Finding the pressure that gives CsBiF4 (R-3m) the right volume per atom

This search looks for the pressure that brings the volume per atom of CsBiF4 (R-3m) to 19.1 Å³, to within 0.1 Å³, using r2SCAN in VASP 6.6.1. Because runs can only be performed at 0, 1.5, 3 and 6 GPa, the question comes down to choosing among these settings.

The first run, at 0 GPa, gives 19.8 Å³. It is known that pressure lowers the volume per atom. Since the value found so far is too high, the search shifts accordingly to 3 GPa, where the result is 18.8 Å³. Fitting a straight line to the last two points puts the target near 2.1 GPa. At 1.5 GPa, the nearest setting available, the result is 19.3 Å³. No available setting delivers the target of 19.1 Å³ within the tolerance. It lies between the results of the neighbouring settings 1.5 GPa and 3 GPa, of which 1.5 GPa is closer at 19.3 Å³. Drawing a straight line between those two results suggests the target would be met at around 2.1 GPa.